# Matching a wanted band gap within crystals that contain magnesium: a computational search

Using GPAW 26.7.0 with PBEsol+D3(BJ), we calculate the band gap of 16 crystals that contain magnesium, one at a time, until one reaches 1.160 eV within 0.100 eV. The crystal structures were relaxed beforehand with r2SCAN. Each candidate's mean atomic mass is already available, as shown below.

| candidate | structure | mean atomic mass (u) |
|---|---|---|
| MgBe2P2 | P-3m1 | 20.86 |
| Mg2AlGaAu4 | P-6m2 | 116.65 |
| MgCd2Te3 | Imm2 | 105.32 |
| Mg4SiSnO8 | F-43m | 26.57 |
| MgCd6Hg5Te6S6 | P31m | 110.82 |
| MgCd2Hg3S6 | Cm | 86.94 |
| MgAlAu2 | P6_3/mmc | 111.31 |
| Mg3P2 | P-3m1 | 26.97 |
| MgZn3O4 | Cm | 35.56 |
| MgSb2O6 | P-42_1m | 40.42 |
| Mg4BeSe5 | I-4 | 50.11 |
| Mg3ZnSe2S2 | C2 | 45.04 |
| Mg3Zn3Se4S2 | P-4m2 | 54.09 |
| Mg2ZnCd2O5 | Cm | 41.88 |
| Mg2Zn4Te3S3 | Cm | 65.76 |
| Mg6Sb3As | R-3m | 58.60 |

In earlier results for crystals that contain magnesium, candidates with a higher mean atomic mass were mostly those with a smaller band gap. This informs which one we try next.

Mg2ZnCd2O5 comes first, and its band gap is 0.812 eV. The value is too low, and Mg3P2, having a lower mean atomic mass of 26.97 u, is therefore examined. It gives 1.165 eV. With this result the crystal meets the target of 1.160 eV, and we stop after two runs.